The aim is to find the biaxial strain in the (0001) plane at which Ge3N4 (P6_3/m) has a strain normal to the plane of 0.273 %, within 0.050 %. The strain normal to the plane is calculated with PBE in GPAW 26.7.0. Only the settings -1, -0.5, +0.5 and +1 % are accessible to the calculations.

The first run, at −1 %, gives 0.491 %. So far the result is too high. It is known that a crystal that is stretched in a plane usually gets thinner across it. The next setting is therefore −0.5 %, and it yields 0.240 %. The value is within the tolerance. The search ends.